Which of the crystals that contain aluminium comes closest to a target Debye temperature

The question is which of 9 crystals that contain aluminium has a Debye temperature of 427.07 K, within 10.00 K. The Debye temperature is calculated with PBE in VASP, one candidate at a time.

Each candidate's mean atomic mass is already available and listed here.

```
candidate           mean atomic mass (u)
Ca2TaAlO6 (P4/mmm)                    38
TaAl3 (I4/mmm)                        65
AlGa2SbAs2 (P3m1)                     73
Li2AlGaGe2 (R3m)                      43
AlIn3SbP3 (Amm2)                      73
Al2CdSe4 (spinel)                     69
Ta2AlCu (Pmmm)                       113
ScAlInN3 (P-3m1)                      38
Al3InSb2As2 (Pmm2)                    74
```

Among crystals that contain aluminium, a higher mean atomic mass mostly goes with a lower Debye temperature, at least in earlier results. That is a useful guide here.

First up is Ta2AlCu, which gives 319.00 K.

That is too low, so a crystal with a lower mean atomic mass comes next: Al3InSb2As2, whose mean atomic mass is 74 u. It gives 286.72 K.

That moved away from the target for Al3InSb2As2, so the rule based on mean atomic mass clearly has limits. With the last result too low, Li2AlGaGe2 follows (mean atomic mass 43 u, which is lower), and it gives 426.27 K.

Close enough: this is the crystal that was wanted.